For PbS (rock salt), the biaxial strain in the (001) plane that gives a volume per atom of 27.2 Å³ within 0.1 Å³ is determined with r2SCAN, using VASP. Calculations can be carried out at 0, +1, +2 and +3 % and at no other settings.

At 0 %, a value of 26.7 Å³ is obtained in the first run. The value obtained so far is too low. Since stretching a crystal usually gives it more volume, +2 % was run next, and 27.6 Å³ was obtained.

The last two runs, joined by a straight line, point to about +1.1 %. The nearest setting that can be used is +1 %, where 27.1 Å³ is found. The tolerance is met, and the search is concluded after three runs.